# Which of the crystals that contain selenium reaches a given minimum direct gap

We calculate the minimum direct gap of 10 crystals that contain selenium one by one with PBEsol in VASP 6.6.1 until one reaches 0.57 eV within 0.04 eV. For each candidate, the formation energy is already known from earlier calculations:

```
candidate       structure  formation energy (eV/atom)
ScAgSeS               R3m                     −1.1200
ZrSeO        half-Heusler                     −1.5157
BePbSeS              P3m1                     −0.4860
Mg6TeSe2S3             Cm                     −1.2326
Mg3Cd3Te5Se          P3m1                     −0.6287
Pb2SeS               C2/m                     −0.5407
CaPb3Se2S2           R-3m                     −0.9085
Pb5Te2Se2S            R3m                     −0.4659
Na2Pd3Se4            Fddd                     −0.5751
VAlSe4                I-4                     −0.5025
```

Earlier results establish a rule that holds for crystals that contain selenium: as the formation energy rises, the minimum direct gap mostly falls. This rule steers the search.

For the first candidate, ScAgSeS, the calculation yields 1.38 eV. The result is too high. A higher formation energy points to Pb2SeS, with −0.5407 eV/atom, and the calculation gives 0.18 eV. A linear estimate from the last two results places the target near a formation energy of −0.7290 eV/atom. The nearest remaining candidate is Mg3Cd3Te5Se (−0.6287 eV/atom), which yields 0.71 eV. The last two results, joined by a straight line, point to a formation energy of about −0.6055 eV/atom. Among the candidates left, Na2Pd3Se4 with −0.5751 eV/atom is nearest, and its result is 0.56 eV. Na2Pd3Se4 meets the target with 0.56 eV, after four runs.